Tuning the mean nearest-neighbour distance of Sb (Pm-3m) through the pressure

The aim is to find the pressure at which the mean nearest-neighbour distance of Sb (Pm-3m) reaches 3.0856 Å, within 0.0020 Å. Calculations with PBEsol in SIESTA are used to answer this. Runs can be performed at 0, 0.5, 1, 1.5 and 2 GPa, and at no settings in between.

We start at 1.5 GPa, where the calculation yields 3.0615 Å. At this point the result is too low. It is known that pressure usually brings the atoms closer together. This points the search toward 0.5 GPa, where the value is 3.0784 Å. According to a straight line through the previous two runs, the target lies at about 0.07 GPa. At 0 GPa, the setting closest to this, the calculation gives 3.0864 Å. At 0 GPa, the calculation gives 3.0864 Å, which meets the target of 3.0856 Å. In total, three runs were needed.